# Choice of the share of Ta replaced by Fe for a given density of Ta (bcc)

We search for the share of Ta replaced by Fe that brings the density of Ta (bcc) to 7.990 g/cm³ ± 0.400 g/cm³. All runs use PBE in VASP. Runs are possible only at 0, 25, 50, 75 and 100 %.

The search begins at 75 %, which gives 11.303 g/cm³. The value is too high, and the direction is not yet known. A run at 25 % gives 15.367 g/cm³.

The last step went the wrong way. The next run is at 100 %, on the other side. It gives 8.189 g/cm³. This is within the tolerance, so the search ends.